Among 12 crystals that contain aluminium, the search looks for a formation energy of −0.42 eV/atom, allowing 0.06 eV/atom. Each candidate is calculated separately with PET-MAD-S 1.6 in UPET.

Previous calculations provide the following volume per atom for the candidates.

| candidate | volume per atom (Å³) |
|---|---|
| TiAlN2 (R3m) | 11.280 |
| Al2GaInSbAs3 (P2_1) | 25.681 |
| AlIn2As3 (I-4m2) | 26.439 |
| YSc2AlN4 (C2/m) | 11.527 |
| Sc2AlGa3In2N8 (C2/m) | 10.468 |
| TiAlIrRu (P4mm) | 14.071 |
| Al9Ga2InN12 (P31m) | 10.976 |
| Al2InN3 (P-3m1) | 9.672 |
| InAlN2 (R3m) | 12.889 |
| Al3Cu2 (C2/m) | 13.840 |
| Al3In3As5P (Cm) | 25.087 |
| AlSb (NiAs type) | 23.385 |

The choice of the next candidate follows a trend from earlier results for crystals that contain aluminium: where the volume per atom is larger, the formation energy is mostly higher as well. The first candidate is Sc2AlGa3In2N8. Its formation energy comes out as −0.74 eV/atom. This is too low, so the next candidate has a larger volume per atom: TiAlIrRu, with 14.071 Å³. It gives −0.99 eV/atom. With TiAlIrRu, the value moved away from the target instead of toward it. The volume per atom is only a rough guide. The search proceeds. Since the value is below the target, the search moves to a larger volume per atom. Al3In3As5P, at 25.087 Å³, yields −0.49 eV/atom. The value is too low. The candidate Al2GaInSbAs3 has a larger volume per atom, 25.681 Å³, and its result is −0.42 eV/atom. The search ends with this crystal.